Tuning the density of states near the Fermi level of TiW (Cmmm) by biaxial strain in the (010) plane

At which biaxial strain in the (010) plane does TiW (Cmmm) have a density of states near the Fermi level of 1.424 states/eV per atom? Tolerance 0.004 states/eV per atom. Runs use PBE in CP2K 2026.2. The available settings are -0.8, 0, +0.8 and +1.6 %. Nothing in between can be run.

Started at 0 %. Result: 1.398 states/eV per atom.

Value too low so far. Direction unknown, so tried +0.8 %. Got 1.423 states/eV per atom.

The result is within the tolerance. The search is finished after two runs.